We want the thickness of a film with (001) faces at which the work function of TiCoSi (Pnma) comes to 3.95 eV, give or take 0.01 eV. Calculations with PBE in CP2K 2026.2 should tell us. The choice is restricted to the settings we can actually run, which are 3.4, 6.9, 10.3 and 13.8 Å.

The first run, at 6.9 Å, gives 3.83 eV.

That is too low, and one run does not show which way to move, so the second run goes at 13.8 Å. It gives 3.74 eV.

That was the wrong direction, so the following run is at 3.4 Å instead. It gives 3.95 eV.

Good enough: it is inside the tolerance band around 3.95 eV, so no further runs are needed.